## Finding the share of O replaced by Ge that gives CaO (rock salt) the wanted maximum gap near the Fermi level

Our question is this: which share of O replaced by Ge brings the maximum gap near the Fermi level of CaO (rock salt) to 0.84 eV, to within 0.20 eV? To find out, we run calculations with r2SCAN in VASP. For this question, the runs are limited to 0, 3.7, 6.25 and 12.5 %. Other settings cannot be computed here.

We start at 0 % and get 4.19 eV.

Here is what we know so far: the first run used the end of the range, and its value is too high. The remaining settings all lie on one side of it. Trying 6.25 % next, we get 1.41 eV.

Good direction, but not enough. We try 12.5 %, further on, which gives 0.92 eV.

This falls within the tolerance, so the search is finished.